# Among crystals of the Cu3Au type, a crystal with the right phonon-limited resistivity at 300 K

One of 13 crystals of the Cu3Au type is wanted with a phonon-limited resistivity at 300 K of 12.0 μΩ cm, within 0.6 μΩ cm. Candidates are calculated one at a time with r2SCAN, using the unnamed plane-wave code.

Previous calculations supply the starting point here, namely the Drude plasma energy of each candidate:

\begin{tabular}{lr}
\hline
candidate & Drude plasma energy (eV) \\
\hline
ZnPt3 & 6.6 \\
Al3Rh & 5.5 \\
LuIn3 & 6.8 \\
HfIr3 & 6.0 \\
Ag3Pt & 7.1 \\
Cu3Pd & 7.2 \\
CuAu3 & 7.5 \\
ScPt3 & 4.9 \\
Zr3Hf & 6.1 \\
NbRh3 & 5.7 \\
LuPt3 & 5.0 \\
NbIr3 & 5.5 \\
ZrAl3 & 6.8 \\
\hline
\end{tabular}

Among crystals of the Cu3Au type, the Drude plasma energy and the phonon-limited resistivity at 300 K tend to move in opposite directions in earlier results, so a higher Drude plasma energy points to a lower phonon-limited resistivity at 300 K. This helps decide where to look. The first candidate is ZnPt3, and its phonon-limited resistivity at 300 K comes out at 15.0 μΩ cm. Since the value is above the target, the search moves to a crystal with a higher Drude plasma energy, namely LuIn3 (6.8 eV), which gives 12.3 μΩ cm. That is within the tolerance, so this crystal is the one the search was looking for, found after two runs.